Calculations with PBEsol in VASP were used to find the share of As replaced by Sb that brought the bulk modulus of SnAs (rock salt) to 64.1 GPa, within 0.6 GPa. Settings available for the runs: 0, 25, 50, 75 and 100 %. Nothing in between could be run.

The first run, at 75 %, gave 62.4 GPa. Since the value was too low and one run gave no direction, the next run was placed at 25 %. Result: 70.0 GPa. Between 25 % and 75 % the result crossed the target, so 50 % was tried next, giving 65.4 GPa. The search stopped without success. Runs at the neighbouring settings 50 % and 75 % fell on either side of the target, 64.1 GPa, both outside the tolerance. 50 % was the closer, with 65.4 GPa. By linear interpolation the target corresponded to about 61 %.